**Search for a target maximum zone-centre phonon frequency without LO shift among crystals of space group P-6m2 that contain sulfur**

Out of 12 crystals of space group P-6m2 that contain sulfur, the search looks for one with a maximum zone-centre phonon frequency without LO shift of 449.5 cm⁻¹ ± 7.0 cm⁻¹. Each candidate is calculated in turn with LDA in SIESTA. The table below lists, for each candidate, the volume per atom obtained in earlier calculations.

| candidate | volume per atom (Å³) |
|---|---|
| NbMoS4 | 17.435 |
| ZnPbS2 | 25.181 |
| ReSeS | 17.639 |
| ZnHgS2 | 21.584 |
| NbSnS4 | 19.356 |
| NbSbS4 | 19.497 |
| TaMoS4 | 17.575 |
| WMoS4 | 16.862 |
| CrMoS4 | 15.933 |
| ZrWS4 | 18.640 |
| TaWS4 | 17.583 |
| HfMoS4 | 18.401 |

The choice of candidate is guided by earlier results for crystals of space group P-6m2 that contain sulfur: where the volume per atom is larger, the maximum zone-centre phonon frequency without LO shift is mostly lower. Calculated first, ZnPbS2 has a maximum zone-centre phonon frequency without LO shift of 296.2 cm⁻¹. Too low, so the search moves to a smaller volume per atom. NbSnS4, with 19.356 Å³, gives 367.0 cm⁻¹. Since the result is below target, CrMoS4 is chosen for its smaller volume per atom of 15.933 Å³. It gives 506.6 cm⁻¹. The straight line through the two most recent results reaches the target at a volume per atom of about 17.333 Å³. NbMoS4, whose volume per atom of 17.435 Å³ is nearest, yields 449.5 cm⁻¹. This crystal is the one that was sought, and the search ends here.